The mean nearest-neighbour distance of Al3Ga2As2P3 (R3m) depends on the strain along [0001] under uniaxial stress. Using PBE in VASP, we search for the setting that brings it to 2.421 Å, within 0.001 Å. Each run must use one of the following settings: 0, +0.75, +1.5 and +2.25 %.

Starting at 0 %, the value comes out as 2.407 Å.

It is known that stretching a crystal usually moves its atoms apart. With the present value too low, the search therefore continues with +1.5 %, and the result is 2.421 Å. This result lies within the tolerance of the target, and the search ends here.